### Biaxial strain in the (001) plane and the volume per atom of MgZn2O3 (Cmc2_1): locating a target value

Find the biaxial strain in the (001) plane for which the volume per atom of MgZn2O3 (Cmc2_1) equals 11.96 Å³, within 0.03 Å³. The calculations use PET-MAD-S 1.6 and run in UPET. Only the following settings can be computed: -3, -1.5, 0, +1.5 and +3 %.

Start with −1.5 %. The calculation returns 11.63 Å³.

We have a value that is too low. It is known that stretching a crystal usually gives it more volume. This points to 0 % as the next setting. That run gives 11.81 Å³.

Draw a straight line through the last two results. It meets the target near +1.3 %. We run at +1.5 %, the closest setting. The result is 11.96 Å³.

This meets the target of 11.96 Å³ within the tolerance. The search took three runs.

For reference, the runs are listed below in the order in which they were made.

```
strain (%)  volume per atom (Å³)
−1.5                       11.63
0                          11.81
1.5                        11.96
```